Among 11 crystals of two elements, I looked for one with a maximum zone-centre phonon frequency without LO shift of 1111 cm⁻¹, give or take 40 cm⁻¹. Each candidate was calculated separately with PET-OMat-S in UPET 0.3.1. The mean atomic mass is already known for every candidate:

| candidate | mean atomic mass (u) |
|---|---|
| AgW (Cmmm) | 145.9 |
| TiAl3 (I4/mmm) | 32.2 |
| SiO2 (P3_121) | 20.0 |
| TaZn2 (Cmmm) | 103.9 |
| Au5Pt3 (P4mm) | 196.3 |
| AlNi4 (I4/m) | 52.4 |
| CoSn2 (I4/mcm) | 98.8 |
| HfH2 (fluorite) | 60.2 |
| InP (rock salt) | 72.9 |
| Fe2Ni3 (C2/m) | 57.6 |
| FeCu3 (Cu3Au type) | 61.6 |

Among crystals of two elements, the earlier data show mean atomic mass and maximum zone-centre phonon frequency without LO shift mostly moving in opposite directions: a higher mean atomic mass usually means a lower maximum zone-centre phonon frequency without LO shift. The choice of candidates follows that.

1. I started with Fe2Ni3, which gives 283 cm⁻¹.
2. That's too low, so next is a crystal with a lower mean atomic mass: TiAl3, at 32.2 u. It gives 340 cm⁻¹.
3. That's below the target. Next is SiO2, whose mean atomic mass is lower at 20.0 u, and it gives 1134 cm⁻¹.

This one meets the target of 1111 cm⁻¹, so the search ends here after three runs.